## Which of the crystals of two elements has the wanted mean nearest-neighbour distance?

This search covers 12 crystals of two elements. The target is a mean nearest-neighbour distance of 2.491 Å, within 0.040 Å. We run LDA in CP2K 2026.2 for one candidate at a time. Below is the mean atomic mass of each candidate. These values are already known.

```
candidate    structure  mean atomic mass (u)
FeP          NiAs type                  43.4
NiGe         NiAs type                  65.7
Si3C                Cm                  24.1
SnB3              R-3m                  37.8
Ge3N4             P31c                  39.1
InSe               R3m                  96.9
LaCu2           P6/mmm                  88.7
VSe          rock salt                  65.0
Ga4P3             R-3m                  53.1
MgTe            P6_422                  76.0
Ga2Se3            R-3m                  75.3
HgTe       zinc blende                 164.1
```

For crystals of two elements, earlier results show that a higher mean atomic mass mostly goes with a larger mean nearest-neighbour distance. We use this to pick the next candidate.

1. The search begins with LaCu2, which gives 2.657 Å.
2. The value is above the target. So the next crystal should have a lower mean atomic mass. Ga2Se3 has 75.3 u, and it gives 2.529 Å.

This matches the target of 2.491 Å. The search ends here.